## Finding the share of Al replaced by Ga that gives Al2InN3 (Cm) a chosen lattice parameter b

For Al2InN3 (Cm), we look for the share of Al replaced by Ga at which the lattice parameter b equals 3.235 Å within 0.003 Å. Each run uses PET-OMAD-S in UPET 0.3.1. The setting must come from the list 0, 25, 50, 75 and 100 %, as these are the only values at which a run is possible.

The search opens with a run at 100 %. It yields 3.287 Å.

With the first run at the outermost setting and its value too high, all remaining settings lie on a single side. The calculation therefore continues with 75 %, which yields 3.274 Å.

The previous step moves toward the target but stops short of it. A run further on, at 50 %, returns 3.259 Å.

The last two runs, joined by a straight line, point to roughly 10 %. We choose 0 %, the nearest available setting, and find 3.234 Å.

This meets the target 3.235 Å within the tolerance and ends the search after four runs.